### Tuning the mean nearest-neighbour distance of NbNi3 (I4/mmm) through the strain along [001] under uniaxial stress

To find the strain along [001] under uniaxial stress at which NbNi3 (I4/mmm) attains a mean nearest-neighbour distance of 2.5251 Å, within 0.0020 Å, we performed a series of PBEsol calculations with VASP. Since runs are possible only at -2, -1, 0, +1 and +2 %, the answer is restricted to these values.

At 0 %, the initial run gives 2.5378 Å. The value is above the target, but a single point cannot reveal which way to move, so a further calculation at -1 % was performed. It gives 2.5465 Å. Drawing a straight line through the last two points suggests that the target is reached at roughly +1.5 %. At the nearest available setting, +1 %, the calculation yields 2.5294 Å. Because the value moved towards the target but fell short, we went on to +2 %, where the calculation yields 2.5216 Å. The search closed without success. Of the two adjacent settings +1 % and +2 %, whose results enclose the target of 2.5251 Å, +2 % comes nearer with 2.5216 Å, but still lies outside the tolerance, as does the other. Interpolating linearly between them gives about +1.6 % for the target.

All calculations referred to in the preceding paragraphs are gathered in the table below, listed chronologically.

```
strain (%)  mean nearest-neighbour distance (Å)
0                                        2.5378
-1                                       2.5465
1                                        2.5294
2                                        2.5216
```